Finding the biaxial strain in the (001) plane that gives TiNbV2Si8 (Pmm2) the right in-plane stress

The aim here is to find the biaxial strain in the (001) plane at which the in-plane stress of TiNbV2Si8 (Pmm2) reaches -3.115 GPa, within 0.600 GPa. Calculations with PBE in VASP 6.6.1 provide the answer. Runs are available at -2, -1, +1 and +2 % and at no other settings.

Starting at +1 %, the calculation returns 2.922 GPa. So far the result is too high. Physics offers a guide here: more stretching needs more tensile stress. Following that hint, the next run uses -1 % and yields -3.328 GPa. With that, the target of -3.115 GPa is met within the tolerance, and two runs turned out to be enough.